Finding a wanted net spin moment per atom among films that contain iron

I sought, among 12 films that contain iron, a crystal with a net spin moment per atom of 0.557 μB within 0.070 μB. The net spin moment per atom was computed with revPBE in SIESTA 5.4.2, one candidate at a time. The geometries come from an earlier relaxation with PBE.

The following table summarises the density of states near the Fermi level of each candidate, taken from calculations carried out earlier.

| candidate | crystal structure | film | DOS within 0.2 eV of the Fermi level (states/eV per atom) |
|---|---|---|---|
| Fe4Ni(001) | I4/mmm | 21.3 Å | 0.941 |
| Fe7Co2C3(100) | – | 8 Å, Co at the surface | 0.866 |
| Fe3Sn2Sb4(010) | – | 10 Å, Sn at the surface | 0.851 |
| HfFe2Ni2As2(001) | – | 8 Å, Fe at the surface | 0.940 |
| FePd(11-20) | R-3m | 9.5 Å | 0.903 |
| FeCo(010) | Cmme | 6.0 Å | 0.956 |
| Fe7Ru2C3(100) | – | 8 Å, Ru at the surface | 0.862 |
| FeSb2(010) | – | 10 Å, Sb at the surface | 0.760 |
| Fe5Co6Ni9(111) | – | 10 Å, Co at the surface | 0.907 |
| FeNi3(111) | – | 10 Å, Ni at the surface | 0.815 |
| Fe3C(100) | – | 8 Å, Fe at the surface | 0.861 |
| Fe7Os2C3(100) | – | 8 Å, Os at the surface | 0.944 |

Among films that contain iron, a higher density of states near the Fermi level has mostly gone together with a larger net spin moment per atom in earlier results, and I let this guide my choice. For HfFe2Ni2As2(001), the first candidate, I obtain 0.823 μB. Too high. The next choice is therefore Fe5Co6Ni9(111), with a lower density of states near the Fermi level of 0.907 states/eV per atom. Its result is 1.536 μB. Against the tendency I had assumed, Fe5Co6Ni9(111) moves the value away from the target. This shows that the density of states near the Fermi level does not determine everything. The search continues. As the value is too high, I went on to FeNi3(111), whose density of states near the Fermi level of 0.815 states/eV per atom is lower. The calculation gives 1.243 μB. Since the value exceeds the target, the next candidate should have a lower density of states near the Fermi level. I chose FeSb2(010) (0.760 states/eV per atom) and obtained 0.527 μB. That matches the target of 0.557 μB, and the search among the crystals is complete.